The study seeks the biaxial strain in the (010) plane at which TaNbAl2O8 (Cm) has a strain normal to the plane of 0.664 %, within 0.100 %. We run PBE in VASP to find it. Runs are available at -2, -1, +1 and +2 % and at no other setting.

At +2 %, the first calculation yields -1.298 %. The value so far is too low. Since a crystal that is stretched in a plane usually gets thinner across it, the search moves to +1 %, which gives -0.651 %. The linear estimate from the last two runs points to about -1.0 %, so we run at -1 %, the closest available setting. It yields 0.656 %. This falls inside the tolerance, and no further run is needed.